What we want is the pressure at which ZnCd5SeS5 (P3m1) has a mean nearest-neighbour distance of 2.4930 Å, give or take 0.0010 Å. To find it, we run Stillinger-Weber calculations in LAMMPS. Here the choice is fixed in advance: a run is possible at 0, 0.5, 1 and 1.5 GPa and at no other setting.

Our first run is at 0 GPa, and it returns 2.5026 Å.

So far the result is too high. We know that pressure usually brings the atoms closer together. That points us to 1 GPa, which comes out at 2.4900 Å.

Somewhere between 0 GPa and 1 GPa the target must be crossed, so we take 0.5 GPa and get 2.4962 Å.

No available setting works. The target of 2.4930 Å lies between the results for 0.5 GPa and 1 GPa, two neighbouring settings, yet both miss the tolerance. Of the two, 1 GPa is closest with 2.4900 Å. Drawing a line between them, we would hit the target near 0.76 GPa.

Below is every run from the steps above, kept in the order they happened.

| pressure (GPa) | mean nearest-neighbour distance (Å) |
|---|---|
| 0 | 2.5026 |
| 1 | 2.4900 |
| 0.5 | 2.4962 |